HfSnSe4 (C2/m): search over biaxial strain in the (100) plane for a target volume per atom

Goal: a volume per atom of 25.41 Å³ for HfSnSe4 (C2/m), within 0.08 Å³, by tuning the biaxial strain in the (100) plane. Calculations: PBE+D3(BJ) in GPAW 26.7.0. The settings open to me are 0, +1.2, +2.4 and +3.6 %, and nothing else.

Run 1 at +3.6 %: 26.24 Å³.

So far the result is too high. I know that stretching a crystal usually gives it more volume, so the next setting to try was +1.2 %. It gave 25.55 Å³.

Right direction, not far enough. Next is 0 %, further on, which gives 25.16 Å³.

I have to stop without a match. The target of 25.41 Å³ falls between the results for 0 % and +1.2 %, and no setting lies between those two. Neither result is close enough. +1.2 % comes nearest, at 25.55 Å³. Interpolating linearly, the target would be reached at about +0.8 %.